Which of 11 crystals of four elements has a band gap of 0.35 eV, within 0.08 eV? To find out, the band gap is calculated with LDA in GPAW 26.7.0, one candidate at a time. These calculations start from structures that had already been relaxed with r2SCAN.

The mean atomic masses of all candidates are known from the start:

| candidate | mean atomic mass (u) |
|---|---|
| HfZn2SnO6 (R3) | 52 |
| Mg3HgTe2S2 (P3m1) | 74 |
| TiAl3Co3W (R-3m) | 61 |
| HfTaSi3Ge (Cm) | 86 |
| Li2GePbS4 (I-42m) | 53 |
| AlGaAsP (P3m1) | 51 |
| GaIn4Sb4As (Cm) | 109 |
| MgCd2SeS2 (Imm2) | 65 |
| KMg2InS4 (I-42m) | 41 |
| Ge2Bi2Te4S (Cm) | 123 |
| Ba2ZnWSe6 (Fm-3m) | 100 |

Earlier results for crystals of four elements show that those with a higher mean atomic mass mostly have a smaller band gap. This guides the choice of the next candidate. Calculated first, MgCd2SeS2 yields a band gap of 1.29 eV. That is too high, so the next candidate should have a higher mean atomic mass: HfTaSi3Ge, at 86 u. It gives 0.00 eV. The last two results, taken along a straight line, suggest a mean atomic mass of about 80 u. Among the remaining candidates, Mg3HgTe2S2 with 74 u lies closest. Its result is 0.39 eV. That matches the target of 0.35 eV within the tolerance, so the search ends with this crystal.